Finding the share of In replaced by Al that gives In4SbAsP2 (Pmm2) a chosen lattice parameter c

At which share of In replaced by Al does the lattice parameter c of In4SbAsP2 (Pmm2) reach 6.0494 Å, within 0.0200 Å? Calculations with PBE in VASP 6.6.1 answer this. Calculations are available only at the following settings: 0, 25, 50, 75 and 100 %.

The first run, at 0 %, gives 6.1862 Å.

Since the first run already sat at one end of the range of settings and its value was too high, the remaining candidates all lie on one side of it. Of these, 50 % comes next, and it gives 5.9574 Å.

A straight line through the last two runs reaches the target at about 30 %. The nearest available setting is 25 %, which gives 6.0526 Å.

With this, the target of 6.0494 Å is met within the tolerance, and the search is complete.